This entry records a search among 13 crystals that contain aluminium for one with a density of 4.17 g/cm³, to within 0.40 g/cm³. Candidates are calculated one after another using MS-B86bl in VASP.

For all candidates, the mean atomic mass is available in advance. The values are as follows.

| candidate | structure | mean atomic mass (u) |
|---|---|---|
| AlInSe2 | Pmmn | 74.94 |
| Y6Al2N | Fm-3m | 66.82 |
| Al2InP3 | P3m1 | 43.62 |
| LiAlSe2 | I-42d | 47.97 |
| Al3Pt | P6_3/mmc | 69.01 |
| TaAlCoIr | P4mm | 114.77 |
| Ti2AlN | R-3m | 34.18 |
| Nb2AlN | R-3m | 56.70 |
| TiAlNiCu | F-43m | 49.27 |
| AlIn3As3N | P3m1 | 76.28 |
| TaAlCoRu | P4mm | 91.98 |
| Al2BP3 | P3m1 | 26.28 |
| TaAlCoPt | P4mm | 115.49 |

Earlier results for crystals that contain aluminium show that those with a higher mean atomic mass mostly have a higher density. This trend guides the choice of candidates here.

First, TiAlNiCu was calculated, giving 6.29 g/cm³. As the value is too high, the search moved to a lower mean atomic mass, choosing Ti2AlN (34.18 u). The calculation gave 4.24 g/cm³. The result matches the target of 4.17 g/cm³, so this is the crystal that was looked for. The search took two runs.